### The net spin moment per atom of crystals of space group Pm and the selection of a candidate

To find which of 10 crystals of space group Pm reaches a net spin moment per atom of 1.400 μB within 0.080 μB, the candidates are calculated one by one with PBE in FLEUR MaX-R8.1. Before these calculations, all structures were relaxed with PBEsol.

Listed in the following table is the density of states near the Fermi level of each candidate, as obtained in earlier calculations.

| candidate | DOS within 0.2 eV of the Fermi level (states/eV per atom) |
|---|---|
| VNi2Pd3SiGe2 | 0.650 |
| Co6NiRh | 1.151 |
| CoNiPdPt | 1.220 |
| CoPt5Si2Ge | 0.516 |
| Co6NiRu | 1.318 |
| CoCu4Ag | 0.576 |
| MnFe4Co3 | 0.860 |
| MnCo2Pd5 | 0.954 |
| Fe4CoPd | 0.824 |
| CrMoBiSb3 | 0.768 |

The choice of the next candidate draws on earlier results for crystals of space group Pm: there, a higher density of states near the Fermi level mostly accompanies a larger net spin moment per atom.

1. The first candidate is CoCu4Ag, with a net spin moment per atom of 0.225 μB.
2. The result is too low, so the next candidate should have a higher density of states near the Fermi level: MnCo2Pd5, at 0.954 states/eV per atom, which gives 1.129 μB.
3. Drawing a straight line through the last two results places the target near a density of states near the Fermi level of 1.067 states/eV per atom. The closest remaining candidate is Co6NiRh, with 1.151 states/eV per atom, which yields 1.388 μB.

This crystal is therefore the one that was sought.